Screening crystals that contain titanium by minimum direct gap

We search 15 crystals that contain titanium for one with a minimum direct gap of 3.6 eV, within 0.1 eV. One candidate at a time is calculated with LAK in VASP. Each candidate's formation energy is known from earlier calculations. The values are:

```
candidate          structure  formation energy (eV/atom)
HfTiPb2O6               Imm2                      −2.805
TiPtSn          half-Heusler                      −0.881
TiO2                P4_2/nmc                      −3.265
ZrTiPb2O6             P4/mmm                      −2.715
Sr2TiSnO6               Pmm2                      −3.018
SrTi2PbO6              P-6m2                      −2.802
TiNiSi          half-Heusler                      −0.681
SrSc2TiO6                R32                      −3.400
Ba2TiSnO6               Pmm2                      −3.001
HfTiPb2O6               P4mm                      −2.814
Hf3TiO8                 C222                      −3.802
KScTi2O6                Amm2                      −3.223
BaTiS3                  P3m1                      −1.542
Mg3Ti2ZnSi2O12            P1                      −3.009
CaTi2PbO6             P4/mmm                      −3.038
```

Earlier results for crystals that contain titanium show that those with a higher formation energy mostly have a smaller minimum direct gap. This rule guides the choice of the next candidate. Candidate 1 is SrSc2TiO6, with a calculated minimum direct gap of 2.5 eV. To raise the result, we choose a lower formation energy. The candidate Hf3TiO8 (−3.802 eV/atom) gives 3.6 eV. This matches the target of 3.6 eV within the tolerance, so this crystal is the one we are looking for.